Tuning the mean nearest-neighbour distance of GaBAsN (P-6m2) by strain along [11-20] under uniaxial stress

This entry determines the strain along [11-20] under uniaxial stress at which the mean nearest-neighbour distance of GaBAsN (P-6m2) reaches 1.8837 Å, within 0.0005 Å, using PET-OMAD-S+D3(BJ) calculations in UPET 0.3.1. The data cover the settings -1, 0, +1 and +2 % and no others.

Starting at 0 % yields 1.8911 Å.
The value so far is too high. Since stretching a crystal usually moves its atoms apart, the next setting is -1 %, on the side this points to. It gives 1.8837 Å.
That result meets the target of 1.8837 Å within the tolerance, so no further runs are needed.